### Searching crystals of space group P3m1 that contain chlorine for a target formation energy

The formation energy of 9 crystals of space group P3m1 that contain chlorine is not yet known. One with -1.15 eV/atom, within 0.02 eV/atom, is wanted. They are calculated one at a time with PBE+D3(BJ) in the unnamed plane-wave code. For each candidate, the volume per atom is already known from earlier calculations. The values follow.

```json
[
  {"candidate": "Ca2BrCl3", "volume per atom (Å³)": 28.584},
  {"candidate": "Cd2AsCl", "volume per atom (Å³)": 29.195},
  {"candidate": "Zn3CdBr2Cl6", "volume per atom (Å³)": 23.186},
  {"candidate": "Lu2Bi2AsCl", "volume per atom (Å³)": 27.377},
  {"candidate": "Sc2Bi2AsCl", "volume per atom (Å³)": 25.060},
  {"candidate": "Y2Bi2AsCl", "volume per atom (Å³)": 28.888},
  {"candidate": "TiAsCl", "volume per atom (Å³)": 20.461},
  {"candidate": "Zn2BrCl3", "volume per atom (Å³)": 22.274},
  {"candidate": "Y2Bi2NCl", "volume per atom (Å³)": 24.077}
]
```

The candidates are crystals of space group P3m1 that contain chlorine. In earlier results for such crystals, a larger volume per atom mostly went with a higher formation energy. This rule guides the search.

The search starts with Cd2AsCl. The result is -0.34 eV/atom. Since this exceeds the target, the search moves to a smaller volume per atom. Sc2Bi2AsCl has 25.060 Å³ and gives -0.65 eV/atom. That is too high. The next candidate has a smaller volume per atom. It is Zn3CdBr2Cl6, at 23.186 Å³, and it gives -1.14 eV/atom. This is the crystal sought. The search took three runs.